Determination of the strain along [0001] under uniaxial stress that yields a prescribed transverse strain in Si3Sn (R3m)

For Si3Sn (R3m), the strain along [0001] under uniaxial stress giving a transverse strain of 0.3 % within 0.1 % is searched for, using PBE as implemented in GPAW. The settings considered here are restricted to -3, -1.5, +1.5 and +3 %.

At -3 %, a value of 0.6 % is obtained. It is known that a crystal that is stretched in one direction usually shrinks across it. With the current value too high, the calculation was therefore repeated at -1.5 %, which yielded 0.3 %. The result is therefore sufficiently close to the target of 0.3 %, and no further runs were needed.